The task is to find the share of P replaced by N at which the maximum zone-centre vibration frequency of Al3Ga2InP6 (Cm) reaches 626.08 cm⁻¹, within 20.00 cm⁻¹. We answer this with PET-MAD-S 1.6 calculations in UPET 0.3.1. The available settings are 0, 16.7, 66.7 and 83.3 %. Nothing in between can be computed.

The first run, at 83.3 %, gives 772.16 cm⁻¹. The first run, at the outermost setting, gave a value that is too high. With that, the search can only move in one direction. Next comes 16.7 %, with a result of 616.67 cm⁻¹. This value is close enough to the target, and we stop after two runs. Between the runs, an interpolation puts exactly 626.08 cm⁻¹ at roughly 20.7 %.